Using PBE0 in the unnamed code, candidates from 12 crystals of three elements are calculated in turn to find a band gap of 5.40 eV, within 0.20 eV.

The candidates, with volume per atom as known from earlier calculations:

| candidate | volume per atom (Å³) |
|---|---|
| Ga3AlN4 (R3m) | 11.12 |
| InAsF6 (R-3) | 16.83 |
| CdGeP2 (I-42d) | 22.43 |
| ZnPbP2 (I-42d) | 23.89 |
| TiSnO4 (I-4m2) | 12.50 |
| Ga3AlAs4 (R3m) | 22.88 |
| GaCuSe2 (I-42d) | 22.12 |
| Ga2In5P7 (R3m) | 24.10 |
| ZnGeAs2 (I-42d) | 22.71 |
| CaPbO3 (R-3) | 14.34 |
| InPF6 (R-3) | 15.98 |
| AlGa3P4 (R3m) | 20.39 |

The choice follows earlier results for crystals of three elements: those with a larger volume per atom mostly have a smaller band gap.

The search begins with InPF6, whose band gap is 6.73 eV.

That is too high, so the next candidate should have a larger volume per atom: AlGa3P4, with 20.39 Å³, which gives 2.90 eV.

A linear estimate from the last two results points to a volume per atom near 17.51 Å³. The closest remaining candidate is InAsF6, at 16.83 Å³, which gives 6.02 eV.

InAsF6 gave the closest result, 6.02 eV. By the rule guiding the search and the results so far, the wanted crystal needs its volume per atom between 16.83 Å³ and 20.39 Å³. No untried candidate is in that window, so the search stops after three runs.